Tuning the density of TiZn2 (P6_3/mmc) by biaxial strain in the (0001) plane

I need the biaxial strain in the (0001) plane at which TiZn2 (P6_3/mmc) has a density of 6.65 g/cm³, with a tolerance of 0.03 g/cm³. To find it I ran PET-OMat-S calculations in UPET 0.3.1 at several settings. The settings open to me are -3, -1.5, 0, +1.5 and +3 %. Nothing in between can be run.

My first setting was 0 %, which gives 6.51 g/cm³. Status: the value is too low. From physics, stretching a crystal usually lowers its density. I therefore ran -1.5 % next, which returned 6.64 g/cm³. This is close enough to the target of 6.65 g/cm³, and the search ends after two runs.